To find a mean nearest-neighbour distance of 2.38 Å within 0.04 Å among 13 crystals that contain germanium, we calculated the candidates one at a time with PBEsol in GPAW 26.7.0.

For each candidate, the mean atomic mass is already available:

```
candidate           mean atomic mass (u)
WMo2Si5Ge (Cm)                     65.42
TiGeO4 (P321)                      30.75
Si10GeSn (Cm)                      39.35
GeSb2Se4 (I-4m2)                   90.29
AuGe2 (fluorite)                  114.08
YScSiGeO7 (P1)                     31.51
Si2Ge3Pb (Cm)                      80.21
SiGe (P-6m2)                       50.36
Ge2Bi2Te5 (Cm)                    133.47
HfNbSiGe (P2_1/m)                  93.03
Zr2SiGeO8 (Pm)                     34.26
PdRuGe (P4/nmm)                    93.37
Ge3Sn3Te3Se2S (Cm)                 95.57
```

For crystals that contain germanium, earlier results point to a rule: a higher mean atomic mass usually means a larger mean nearest-neighbour distance. That guides the choice of candidates.

A first calculation for YScSiGeO7 gives a mean nearest-neighbour distance of 1.78 Å.

Since that is too low, we pick GeSb2Se4, whose mean atomic mass is higher at 90.29 u. Its result is 2.79 Å.

Drawing a straight line through the last two points, the target should sit near a mean atomic mass of 66.43 u. WMo2Si5Ge is nearest among those left, with 65.42 u, and comes out at 2.60 Å.

Going by a linear estimate through the last two results, the target needs a mean atomic mass of about 36.62 u. Next is Zr2SiGeO8, closest at 34.26 u, which gives 1.90 Å.

A linear estimate from the last two results points to a mean atomic mass of about 55.63 u. The closest remaining candidate is SiGe, at 50.36 u, and it gives 2.38 Å.

This is the crystal the search was after, found after five runs.